Target for this series: a mean nearest-neighbour distance of 2.193 Å for Ta8C5 (R-3m), within 0.001 Å, by adjusting the strain along [0001] under uniaxial stress. Calculations are done with PBE in VASP. Only the settings -1.5, 0, +1.5 and +3 % were available for the calculations.

Starting at -1.5 %, the calculation yielded 2.186 Å. Since the value so far is too low and stretching a crystal usually moves its atoms apart, the search continued with 0 %. This run gave 2.190 Å.

A linear estimate from the last two results places the target near +1.1 %. The run at +1.5 %, the closest setting available, gave 2.194 Å. The result agrees with the target of 2.193 Å within the tolerance, so no further runs are needed. The search took three runs.

The following table lists the runs in the order of their execution.

```
strain (%)  mean nearest-neighbour distance (Å)
-1.5                                      2.186
0                                         2.190
1.5                                       2.194
```